To locate the shear strain between [010] and [001] giving a minimum optical phonon frequency of 94.7 cm⁻¹ (within 0.3 cm⁻¹) for PtMo (Pmma), a series of PET-OMAD-S calculations was run in UPET. The grid of settings comprised 0, +1.2, +2.4 and +3.6 % only.

At 0 %, the initial calculation yielded 95.5 cm⁻¹.

Since the result from the extreme setting used first was too high, all remaining candidates lay on one side of it. The run with +2.4 % followed and yielded 92.5 cm⁻¹.

A linear estimate from the last two runs placed the target near +0.6 %, so the next run was made at +1.2 %, the closest available setting. It gave 94.8 cm⁻¹.

The result met the target of 94.7 cm⁻¹ within the tolerance, so no further runs were made.